# Search for the pressure that gives S (P3_221) a target effective electron mass

At which pressure does S (P3_221) have an effective electron mass of 1.081 mₑ? A deviation of up to 0.020 mₑ is accepted. The search uses PBE+D3(BJ) calculations run in VASP 6.6.1. Calculations can be performed at 0, 1.5, 3 and 4.5 GPa and at no other setting.

The first run is made at 0 GPa. It gives 1.293 mₑ. The first run used a setting at one end of the range. Its result was too high. Only settings on one side now remain. The next run uses 3 GPa. It gives 0.942 mₑ.

The last two results define a straight line. It meets the target near 1.8 GPa. The next run is at 1.5 GPa, the nearest available setting, and gives 1.094 mₑ. This value is within the tolerance around the target of 1.081 mₑ. The search is complete after three runs.

Every run described above appears in the next table. The order matches the order of the calculations.

```
pressure (GPa)  electron mass (mₑ)
0                            1.293
3                            0.942
1.5                          1.094
```